### Tuning the electronic permittivity of SiGeO4 (Cmmm) by strain along [001] under uniaxial stress

For SiGeO4 (Cmmm), we look for the strain along [001] under uniaxial stress that brings the electronic permittivity to 3.883, allowing a tolerance of 0.007. Each run is a calculation with PBEsol in VASP. We should keep in mind that runs can only be made at the following settings: -2.4, -1.2, 0, +1.2 and +2.4 %.

A first run at -2.4 % yields 3.825. The first run used a setting at one end of the available range, and its value came out too low. Only settings on one side remain, so the next run uses -1.2 %. It gives 3.853. From a linear estimate based on the last two runs, the target should lie near +0.1 %. The run at 0 %, as close as the settings allow, gives 3.886. With this the target of 3.883 is reached within the tolerance, and the search ends after three runs.

For reference, all of these runs are collected here in the order they were carried out.

```
strain (%)	electronic relative permittivity
-2.4	3.825
-1.2	3.853
0	3.886
```